The goal is a volume per atom of 23.84 Å³, within 0.70 Å³. There are 11 crystals that contain magnesium to choose from, and each is calculated with r2SCAN in VASP only when needed.

Known in advance is the mean atomic mass of each candidate, as listed here:

| candidate | structure | mean atomic mass (u) |
|---|---|---|
| CaMg2Se3 | P-3m1 | 54.3 |
| MgCd2TeS2 | Cc | 73.5 |
| Mg3Cd3As4 | P-43m | 71.0 |
| MgSiAsP | I2_12_12_1 | 39.6 |
| Mg2ZnSe2S | Cmc2_1 | 50.7 |
| Mg3ZnCd2Te6 | Cm | 94.1 |
| Ba2MgWO6 | Fm-3m | 57.9 |
| La2Mg3Cd5 | Amm2 | 91.3 |
| Mg2CdGeO4 | Cm | 37.2 |
| MgZn2CdTe4 | Pmm2 | 97.2 |
| Mg2AlCuS4 | I-42m | 33.4 |

Among crystals that contain magnesium, earlier results show that a higher mean atomic mass mostly goes with a larger volume per atom. We use this to choose the next candidate.

As a first candidate, Mg2CdGeO4 gives 12.64 Å³. That is too low, so the next candidate should have a higher mean atomic mass: Mg3Cd3As4, with 71.0 u. It gives 24.37 Å³. Here the search ends, since this is the crystal we wanted.